### Which of the crystals that contain lead meets a target minimum direct gap

We look for the crystal among 12 crystals that contain lead whose minimum direct gap is 1.940 eV, within 0.100 eV, and calculate the minimum direct gap of one candidate at a time with PBEsol in GPAW 26.7.0. All calculations start from structures that PBE had already relaxed. The table below lists the mean atomic mass of each candidate, which is already known.

```
candidate,structure,mean atomic mass (u)
SrZr2PbO6,Amm2,57.33
MgPbSeS,Pmm2,85.63
SrTi2PbO6,I-42m,48.65
Ca2ZrPbO6,P4/mmm,47.46
Zn2PbSeS2,P3m1,80.18
SrPbTe2,R-3m,137.50
HfTi2Pb3O9,P4mm,69.32
SiPbB2O6,R-3,35.29
SnPbO3,C2/m,74.78
WPbO4,P2_1/c,75.84
BaTi2PbO6,Fm-3m,53.63
CdPbS2,Cm,95.93
```

Earlier results for crystals that contain lead show that those with a higher mean atomic mass mostly have a smaller minimum direct gap, and this guides the choice of the next candidate.

A calculation for Ca2ZrPbO6, the first candidate, yields 2.083 eV. Too high, so we pick a crystal with a higher mean atomic mass. The choice is SrTi2PbO6, at 48.65 u, which gives 1.927 eV. This meets the target of 1.940 eV, so this crystal is the one sought.